Looking among crystals that contain copper for one with a given volume per atom

To find a crystal among 10 crystals that contain copper with a volume per atom of 14.5 Å³ (within 0.2 Å³), I calculated candidates one at a time using PBEsol in VASP. For all candidates, the mean atomic mass is known beforehand:

```
candidate,structure,mean atomic mass (u)
YInCu2O4,P-3m1,49.35
CuPt,WC type,129.31
ZrCu,Cm,77.39
CuSi2SnO6,C2/c,33.44
Cu2Sn,P4/nmm,81.93
Al4CuRu,P2_1/m,45.42
Sr2CoCuO6,P4/mmm,39.37
ZnCu2O4,spinel,36.64
Cu2ZnSnS4,I-4,54.93
TiCu2Mo,Pmmm,67.73
```

Going by earlier results for crystals that contain copper, those with a higher mean atomic mass mostly have a larger volume per atom. This guides which one to try. A first run on ZnCu2O4 yields 10.2 Å³. Since the result is below the target, I picked Cu2Sn, with a higher mean atomic mass of 81.93 u, and got 15.4 Å³. Drawing a straight line through the last two points, the target sits near a mean atomic mass of 74.09 u. The closest remaining candidate is ZrCu at 77.39 u, which gives 16.9 Å³. Against expectation, ZrCu lands further from the target, which shows that mean atomic mass isn't the only factor. With the last result too high, YInCu2O4 follows (mean atomic mass 49.35 u, which is lower), and it gives 14.4 Å³. This crystal matches 14.5 Å³ within tolerance, which ends the search.